A target electron affinity among films with (100) faces that contain oxygen

Which of 9 films with (100) faces that contain oxygen has an electron affinity of 4.581 eV, within 0.050 eV? We calculate the electron affinity for one candidate at a time with PBEsol in VASP 6.6.1. Known values of the band gap from earlier calculations are given for all candidates in the table below.

```
candidate        crystal structure    film  band gap (eV)
MgGeO3(100)                   C2/m   5.3 Å           1.87
Sr2LiReO6(100)                I4/m  11.0 Å           0.69
BaPbO3(100)                 I4/mcm  12.0 Å           0.21
LaZnSbO(100)                P4/nmm   4.2 Å           0.53
YVO4(100)                 I4_1/amd  10.7 Å           2.74
GeSnO4(100)                 Pmn2_1   9.2 Å           0.49
LaNbSi2O8(100)               I-4m2   3.4 Å           1.36
TiO2(100)                   rutile   9.2 Å           2.40
AlIn2Cu3O6(100)               C2/m  21.1 Å           0.18
```

The search is guided by earlier results for films with (100) faces that contain oxygen: where the band gap is larger, the electron affinity is mostly smaller.

The search begins with Sr2LiReO6(100), which gives 4.924 eV. Since the value is above the target, the next choice is LaNbSi2O8(100), whose band gap is larger at 1.36 eV. The result is 5.396 eV. Against expectation, LaNbSi2O8(100) moved the result away from the target. The band gap alone does not decide, and the search continues. We need a lower value and therefore a larger band gap. The next candidate, TiO2(100) (2.40 eV), yields 5.309 eV. The result exceeds the target. We pick a crystal with a larger band gap, YVO4(100) at 2.74 eV, and obtain 4.567 eV. This crystal is the one that was looked for, and the search ends.